### Reaching a target density in LaCrGe3 (P6_3/mmc) through the strain along [11-20] under uniaxial stress

The question is at which strain along [11-20] under uniaxial stress the density of LaCrGe3 (P6_3/mmc) reaches 7.00 g/cm³, within 0.01 g/cm³. I answered it with PBE calculations in VASP. Calculations can only be done at -3, -1.5, 0, +1.5 and +3 %.

The first run is at 0 % and gives 7.06 g/cm³. So far the value is too high. The next setting follows from the fact that stretching a crystal usually lowers its density, which points to +3 %. Its result is 6.94 g/cm³. From the last two runs, a linear estimate lands at about +1.5 %. At +1.5 %, the closest setting available, the result is 7.00 g/cm³. That meets the target within the tolerance, and the search ends there.